Goal: a mean nearest-neighbour distance of 2.4022 Å (within 0.0090 Å) for Au2P3 (C2/m), reached by changing the share of P replaced by As. Calculations were done with r2SCAN in VASP. The possible settings were 0, 16.7, 66.7, 83.3 and 100 %, and runs were restricted to these.

The search began at 0 %. The result was 2.2620 Å. After the first run at the end of the range gave too low a value, the only settings left were on one side of it. We ran 16.7 % next. The result was 2.2760 Å. Still short of the target, though moving the right way. We went on to 66.7 %, which gave 2.3599 Å. The change was in the right direction and not large enough, so the next run went further, to 83.3 %, giving 2.3988 Å. The value was within the tolerance, so we stopped after four runs.